To find a defect formation energy of 2.384 eV, within 0.100 eV, among 14 bismuth vacancies, I ran MACE-MPA-0+D3(BJ) calculations in MACE for one candidate after another.

Earlier calculations provide the maximum shift of a host atom for every candidate, as shown in the following table.

| candidate | crystal structure | defect | max. shift of a host atom (Å) |
|---|---|---|---|
| Bi4Te3S3 | C2/m | Bi vacancy (site 1 of 2), cell of 29 atoms | 0.20 |
| Sc2BiClO4 | P4/mmm | Bi vacancy, cell of 31 atoms | 0.22 |
| BiTe | P-3m1 | Bi vacancy (site 2 of 3), cell of 35 atoms | 0.17 |
| Bi4Se3 | R-3m | Bi vacancy (next to 3 Bi and 3 Se), cell of 27 atoms | 0.38 |
| Bi3Te2Se | P3m1 | Bi vacancy (site 4 of 6), cell of 35 atoms | 0.22 |
| BiCl | C2/m | Bi vacancy (5-fold site), cell of 23 atoms | 0.70 |
| Bi6Te5Se | P3m1 | Bi vacancy (site 6 of 6), cell of 35 atoms | 0.43 |
| Bi5SbTe5Se | P3m1 | Bi vacancy (site 1 of 5), cell of 35 atoms | 0.25 |
| BiSbSe3 | – | Bi vacancy, sheet, cell of 19 atoms | 0.35 |
| NaLaBiI | P4/mmm | Bi vacancy, cell of 31 atoms | 0.09 |
| InBi4SbTe9 | P1 | Bi vacancy (site 4 of 4), cell of 29 atoms | 0.22 |
| YPtBi | half-Heusler | Bi vacancy, cell of 23 atoms | 0.07 |
| BiSbTe2Se | R3m | Bi vacancy, +2.4% biaxial strain in the (0001) plane, cell of 34 atoms | 0.14 |
| Bi4Te3Se3 | Pm | Bi vacancy (site 3 of 8), cell of 39 atoms | 1.15 |

For bismuth vacancies, previous results indicate that the maximum shift of a host atom and the defect formation energy tend to move in opposite directions: where the maximum shift of a host atom is larger, the defect formation energy is mostly lower. This informs the order of candidates.

For the first candidate, the Bi vacancy in Bi3Te2Se, the defect formation energy comes out as 1.490 eV. Too low, so the Bi vacancy in YPtBi was next, as its maximum shift of a host atom of 0.07 Å is smaller. The result was 3.437 eV. A linear estimate from the last two results points to a maximum shift of a host atom near 0.15 Å. The closest remaining candidate is the Bi vacancy in BiSbTe2Se, at 0.14 Å, which gives 1.689 eV. Draw a straight line through the last two points. It reaches the target at a maximum shift of a host atom of roughly 0.11 Å. The Bi vacancy in NaLaBiI, at 0.09 Å, is the closest match left. It gives 2.637 eV. After four runs, the search has not found a suitable crystal. The results and the guiding rule place the wanted maximum shift of a host atom between 0.09 Å and 0.14 Å, yet no candidate left to try lies in that interval. The nearest value came from the Bi vacancy in NaLaBiI, with 2.637 eV.